I looked for the pressure that gives InAlN2 (P-6m2) a band gap of 0.914 eV, allowing 0.020 eV either way. The calculations use PBEsol+D3(BJ) in SIESTA 5.4.2. I used structures relaxed with r2SCAN as input for these calculations. The available runs cover 0, 4, 8 and 16 GPa and nothing in between.

The run at 16 GPa comes out at 1.165 eV. My first run used a setting at one end of the available range, and the value came out too high. That left only the settings on one side. I ran 4 GPa next, and it gave 0.926 eV. So the answer is 4 GPa, where the value is 0.926 eV, close enough to 0.914 eV. I needed two runs.